# Screening crystals of three elements for a target minimum direct gap

To find which of 12 crystals of three elements reaches a minimum direct gap of 0.527 eV (within 0.080 eV), candidates were run one by one with r2SCAN+D3(BJ) in the unnamed code.

Earlier calculations give the mean nearest-neighbour distance for every candidate, as listed below.

```
candidate        mean nearest-neighbour distance (Å)
H9C14I (Pnma)                                   1.18
Ga2SbBr (Cm)                                    2.58
MoTeSe (Pnma)                                   2.59
Mg2SnS3 (P-3m1)                                 2.66
AlAgTe2 (I-42d)                                 2.66
GaAlP2 (I-42d)                                  2.36
TaVO5 (Pmn2_1)                                  1.78
TiGeTe6 (C2/m)                                  2.78
AlGa2Sb3 (P3m1)                                 2.64
LiPO2 (P3m1)                                    1.80
GeSbTe3 (R-3)                                   2.66
BiSbTe3 (P2/m)                                  3.05
```

As earlier results for crystals of three elements show, a larger mean nearest-neighbour distance usually means a smaller minimum direct gap. Candidates are chosen with this in mind.

First up is GaAlP2, at 1.889 eV. Too high. Moving to a larger mean nearest-neighbour distance, the next candidate is BiSbTe3 (3.05 Å), which gives 0.486 eV. Result within tolerance: BiSbTe3, with 0.486 eV. Runs made: two runs.